Finding the pressure that gives Mo4Te5Se3 (Pm) a chosen volume per atom

For Mo4Te5Se3 (Pm), what pressure gives a volume per atom of 23.81 Å³ within 0.10 Å³? Calculations with r2SCAN+D3(BJ), done in VASP, will tell us. Runs were not possible at arbitrary settings. We could use 0, 2, 4 and 8 GPa and no others.

The first run, at 8 GPa, gives 21.07 Å³. The result so far is too low. Since pressure lowers the volume per atom, the next setting should lie on the side that corrects this, so we ran 2 GPa, which gave 22.81 Å³. A linear estimate from the last two runs puts the target at roughly −1.4 GPa. The nearest setting available is 0 GPa, and the run there yields 23.83 Å³. This meets the target within the tolerance, and the search stops here. All together, three runs were made.